We determine the biaxial strain in the (0001) plane for which the in-plane stress of MoS2 (P6_3/mmc) comes to −3.5 GPa, within 0.6 GPa, by a sequence of calculations with MACE-MPA-0+D3(BJ) in MACE. At settings other than -1.6, -0.8, +0.8 and +1.6 %, no runs could be done.

Starting at +1.6 %, one obtains 5.5 GPa. The current result is too high, and more stretching needs more tensile stress. This fixes the side on which the next setting is chosen. At +0.8 % the calculation gives 2.9 GPa. A straight line fitted through the two latest points meets the target near −1.17 %. The closest setting available, −0.8 %, yields −3.1 GPa. This lies within the tolerance, and the search ends after three runs.

Each of the runs discussed above appears in the table below, in order of execution.

| strain (%) | in-plane stress (GPa) |
|---|---|
| 1.6 | 5.5 |
| 0.8 | 2.9 |
| −0.8 | −3.1 |